We want the biaxial strain in the (001) plane at which the density of Sc5Al2N7 (C2/m) reaches 4.391 g/cm³, within 0.005 g/cm³, and we find it with PBEsol calculations in GPAW. The settings we can actually compute are -1.5, -1, -0.5 and 0 %, and that is the full list.

The first run, at −1 %, gives 4.357 g/cm³. Right now we are too low. Here the physics helps: stretching a crystal usually lowers its density. That points us to −1.5 %, which gives 4.388 g/cm³. That is within the tolerance, so we stop here after two runs.